Suppose we need a mean nearest-neighbour distance of 2.5701 Å, within 0.0100 Å, and have 12 crystals that contain nickel to choose from. Using PET-OMat-S in UPET 0.3.1, we calculate the mean nearest-neighbour distance of one candidate after another.

We already have the mean atomic mass for all of them, as listed below.

| candidate | structure | mean atomic mass (u) |
|---|---|---|
| Ni2PdPtSiGe3 | Pm | 83 |
| CoNi2Pt | Cmmm | 93 |
| Ni3PtSi3Ge | Pm | 66 |
| InNi2Sb | Pmn2_1 | 88 |
| Ni3Ag | Fm-3m | 71 |
| Fe3CoNi | Fmm2 | 57 |
| In2NiAg | C2/m | 99 |
| Fe2CoNi | Pmm2 | 57 |
| CoNi3Si8 | P4/mmm | 38 |
| InNiAg | I4mm | 94 |
| CoNiAs2 | Pmma | 67 |
| PrNi2Si3 | P6/mmm | 57 |

Among crystals that contain nickel, a higher mean atomic mass mostly goes with a larger mean nearest-neighbour distance, according to earlier results. This helps us choose.

The calculation for In2NiAg, the first candidate, gives 2.6854 Å. This lies above the target. A crystal with a lower mean atomic mass comes next, namely InNi2Sb (88 u), and the result is 2.5651 Å. That is close enough to the target of 2.5701 Å, so this crystal is the answer.